The question is which biaxial strain in the (0001) plane gives VGe2Sb (R3m) an in-plane stress of -0.327 GPa, to within 0.100 GPa. I answered it with PET-OMAD-S calculations in UPET. Runs are only available at -1.6, -0.8, +0.8 and +1.6 %.

First run at +0.8 %, result 0.740 GPa.

The value is too high, and since more stretching needs more tensile stress, the next run uses -0.8 %. It gives -0.396 GPa. That meets the target of -0.327 GPa within the tolerance, so no further runs are needed.